I looked among 8 single layers for an effective hole mass of 1.9 mₑ, within 0.1 mₑ. The effective hole mass was calculated for one candidate after another, with PW91 in SIESTA.

The following table shows, for every candidate, the band gap known from earlier calculations.

| candidate | band gap (eV) |
|---|---|
| PbCl2 | 3.083 |
| ZrSe2 | 0.550 |
| HfSe2 | 0.720 |
| SnSe2 | 0.793 |
| PbI2 | 2.601 |
| YTeI | 2.058 |
| ScTeI | 1.434 |
| BiTeI | 1.575 |

I relied on a trend seen in earlier results for single layers: where the band gap is larger, the effective hole mass is mostly larger as well.

The first candidate is SnSe2, and its effective hole mass comes out as 0.4 mₑ. Since the result is too low, the next candidate has a larger band gap. I chose PbCl2 (3.083 eV), which gives 1.9 mₑ. So this is the crystal that the search was meant to find, reached after two runs.